## A target in-plane stress for ZrHfC2 (R-3m): search over the biaxial strain in the (0001) plane

For ZrHfC2 (R-3m), an in-plane stress of 4.8 GPa is wanted, within 1.0 GPa. The biaxial strain in the (0001) plane that gives it is found from LDA calculations in Quantum ESPRESSO. Runs are possible only at -2, -1, +1 and +2 %.

A first run at -1 % gives -5.6 GPa.

The present value is too low. The side to search is set by a known relation: more stretching needs more tensile stress. Accordingly +2 % is used. It yields 10.0 GPa.

The last two runs are joined by a straight line. It meets the target at about +1.0 %. At +1 %, the nearest setting, 5.2 GPa is found.

This is within the tolerance, and the search ends.